# Selecting among crystals that contain titanium by volume per atom

The question is which of 8 crystals that contain titanium has a volume per atom of 18.04 Å³, within 0.40 Å³. The volume per atom is calculated for one candidate at a time, with PBE in VASP. The following table gives one known value per candidate, the mean atomic mass.

```
candidate     structure  mean atomic mass (u)
Zr2TiH6           Fm-3m                  26.3
TiH5              F-43m                   8.8
Ti2Se3            P-3m1                  66.5
Ti2OsC6           Fm-3m                  39.8
Ti6C             P6/mmm                  42.7
Ti2Si      antifluorite                  41.3
Ti3NiSi4           P4mm                  39.3
SrTiO3              R3m                  36.7
```

Within crystals that contain titanium, crystals with a higher mean atomic mass mostly show a larger volume per atom. This comes from earlier results. It guides which candidate we try.

Zr2TiH6 is the first candidate. It gives a volume per atom of 8.76 Å³. This is below the target. A higher mean atomic mass should help. Ti2Si has a mean atomic mass of 41.3 u, and its result is 17.62 Å³. A linear estimate suggests a mean atomic mass of about 42.0 u. No remaining candidate is closer to this than Ti6C, at 42.7 u. The calculation gives 18.10 Å³. This crystal meets the target within the tolerance. No further candidates are needed.